Our goal here is an in-plane stress of -8.2 GPa for Ni2Cu2Ru (C2/m), within 0.6 GPa. We vary the biaxial strain in the (100) plane and calculate each setting with CHGNet 0.3.0 in the chgnet package. The settings we can actually compute are -3, -1.5, +1.5 and +3 %, and that is the full list.

We start at +3 % and get 3.9 GPa. Right now we are too high. Here the physics helps: more stretching needs more tensile stress. That points us to +1.5 %, which gives 2.4 GPa. The value moves toward the target without reaching it. We step further to -3 % and get -8.2 GPa. That is within the tolerance, so we stop here after three runs.

Let's put every run in one table, in the order we made them.

```
strain (%)  in-plane stress (GPa)
3                             3.9
1.5                           2.4
-3                           -8.2
```